At which biaxial strain in the (10-10) plane does the mean nearest-neighbour distance of Ga3NO3 (P6_3/m) come to 1.852 Å, within 0.001 Å? We answered this with PET-MAD-S 1.6 calculations in UPET 0.3.1. Only -2.4, -1.2, 0, +1.2 and +2.4 % are available as settings for the runs.

A first calculation at +1.2 % yields 1.855 Å. The current result is too high. Because stretching a crystal usually moves its atoms apart, the search moved to 0 %, which gave 1.852 Å. With 1.852 Å at 0 %, the target is met after two runs.